Finding a crystal with the wanted density among crystals that contain fluorine

We search 14 crystals that contain fluorine for one with a density of 6.21 g/cm³, within 0.20 g/cm³, and calculate each candidate in turn with PET-MAD-S 1.6 in UPET 0.3.1. The table lists the mean atomic mass of each candidate, which is already known.

| candidate | structure | mean atomic mass (u) |
|---|---|---|
| Cs2NaF3 | P-3m1 | 57.6 |
| PSe2F | Amm2 | 52.0 |
| RbK3F4 | Cmmm | 34.8 |
| Bi2Cl5F | I4/mmm | 76.8 |
| YAg2Te2F | Cmmm | 96.5 |
| LuVN2F2 | P-4m2 | 48.7 |
| Na2ScAgF6 | Fm-3m | 31.3 |
| BaCdAsF | P4/nmm | 85.9 |
| CaBrF | P4/nmm | 46.3 |
| CsBrF6 | R-3 | 40.9 |
| BaSrLi2F6 | P4/mmm | 35.3 |
| Ba2Cd2BiAsF2 | P2_1/m | 102.7 |
| Na2ScCuF6 | Fm-3m | 26.8 |
| KCaF3 | cubic perovskite | 27.2 |

The choice of candidates follows earlier results for crystals that contain fluorine, in which those with a higher mean atomic mass mostly show a higher density. We begin with Na2ScCuF6 and obtain a density of 3.17 g/cm³. Too low, so we pick Bi2Cl5F, with a higher mean atomic mass of 76.8 u, and get 3.53 g/cm³. This is too low, so we move to a crystal with a higher mean atomic mass: Ba2Cd2BiAsF2, with 102.7 u. It gives 6.78 g/cm³. A straight line through the last two results puts the target at a mean atomic mass of about 98.2 u. Of the crystals left, YAg2Te2F comes nearest, with 96.5 u. It gives 6.10 g/cm³. This crystal meets the target of 6.21 g/cm³, so the search ends after four runs.